Which of the crystals that contain silicon has the wanted effective hole mass?

Consider 13 crystals that contain silicon. Using mBJ in VASP 6.6.1, we calculate the effective hole mass candidate by candidate until one reaches 1.52 mₑ within 0.09 mₑ. The calculations were done on structures relaxed beforehand with a separate method, r2SCAN.

Earlier calculations give the minimum direct gap of each candidate, as listed in the table below.

| candidate | minimum direct gap (eV) |
|---|---|
| TiSiC2 (P6_3mc) | 1.75 |
| LuYSi2O7 (C2/c) | 7.12 |
| Si3SnO8 (Pmmm) | 4.74 |
| CdAgAuSiS4 (I-4) | 1.69 |
| SiGeO4 (P2_1/c) | 4.89 |
| Mg2SiGeO6 (R3) | 6.92 |
| Si7GeC8 (F-43m) | 2.36 |
| ZrSiGe2O6 (Pmm2) | 3.25 |
| Na2La2Si3O10 (I4/mmm) | 4.19 |
| Li2La2Si3O10 (I4/mmm) | 4.13 |
| ZrSi5Ge2C4 (R3) | 1.23 |
| HfSiSn2O8 (Pmmm) | 3.20 |
| NaCdAgSiS4 (I-4) | 3.10 |

To guide the choice, we use what earlier results for crystals that contain silicon show, namely that a larger minimum direct gap usually comes with a larger effective hole mass.

The search opens with ZrSiGe2O6, whose effective hole mass is 0.71 mₑ. That falls short, so we pick a candidate with a larger minimum direct gap, namely SiGeO4 (4.89 eV), which yields 1.53 mₑ. The result meets the condition, so this is the crystal sought, found after two runs.